Picking a crystal from the crystals that contain gallium by its minimum direct gap

I am searching 11 crystals that contain gallium for a minimum direct gap of 2.786 eV, within 0.100 eV, calculating one candidate at a time with PBEsol+U in VASP 6.6.1. I used structures relaxed beforehand with PBE.

Candidates with their mean atomic mass, known in advance:

<table>
<tr><th>candidate</th><th>structure</th><th>mean atomic mass (u)</th></tr>
<tr><td>NaGaO2</td><td>Pna2_1</td><td>31.2</td></tr>
<tr><td>LiGaO2</td><td>Pna2_1</td><td>27.2</td></tr>
<tr><td>LaGa2BiO6</td><td>R32</td><td>58.3</td></tr>
<tr><td>AlGaIn2O6</td><td>R3</td><td>42.2</td></tr>
<tr><td>GaCuSe2</td><td>I-42d</td><td>72.8</td></tr>
<tr><td>ZnAlGaO4</td><td>R3m</td><td>32.3</td></tr>
<tr><td>ScZnGaO4</td><td>R3m</td><td>34.9</td></tr>
<tr><td>Lu2AlGaO6</td><td>R3</td><td>54.3</td></tr>
<tr><td>GaBO3</td><td>R-3c</td><td>25.7</td></tr>
<tr><td>Sc2AlGaO6</td><td>R3</td><td>28.3</td></tr>
<tr><td>InGaZnO4</td><td>R3m</td><td>44.8</td></tr>
</table>

For crystals that contain gallium, earlier results suggest that when the mean atomic mass is higher, the minimum direct gap is mostly smaller. That guides my next pick.

1. The first candidate is AlGaIn2O6, and its minimum direct gap comes out as 1.916 eV.
2. That is too low, so next is a crystal with a lower mean atomic mass: NaGaO2, at 31.2 u. It gives 2.755 eV.

Good enough: this crystal meets the target, and it took two runs.